Looking through crystals of three elements for the right band gap

In this example we search 11 crystals of three elements for one with a band gap of 2.148 eV, within 0.100 eV. Each candidate's band gap is calculated in turn with r2SCAN+D3(BJ) in VASP. Note for beginners: the structures were not relaxed with the same method. That step was done beforehand with PBE.

Before we start, here is the mean atomic mass of each candidate, which is known in advance.

| candidate | mean atomic mass (u) |
|---|---|
| Rb5AuSe3 (P-62m) | 95.69 |
| AlGaO3 (R-3) | 28.94 |
| CdSnO3 (Pnma) | 55.82 |
| RbLi3O2 (P-3m1) | 23.05 |
| Al3Ga5N8 (Cm) | 33.85 |
| AlCuS2 (I-42d) | 38.66 |
| Mg2CdAs2 (P-4m2) | 62.17 |
| CdAuSn2 (P-3m1) | 136.70 |
| GaInAs2 (R3m) | 83.60 |
| Ga4SbAs3 (I-42m) | 78.18 |
| Zn2AuSn2 (Ccc2) | 113.03 |

A helpful pattern from earlier results on crystals of three elements is that a higher mean atomic mass usually comes with a smaller band gap. We follow it when choosing. The first candidate is CdSnO3. Its band gap comes out as 1.337 eV. That falls short of the target, so we choose a candidate with a lower mean atomic mass, namely Al3Ga5N8 at 33.85 u. The calculation gives 3.026 eV. If we draw a straight line through the last two results, the target falls at a mean atomic mass of roughly 45.27 u. The closest remaining candidate is AlCuS2 (38.66 u), which gives 2.124 eV. This is within the tolerance, so this crystal is the one we were looking for.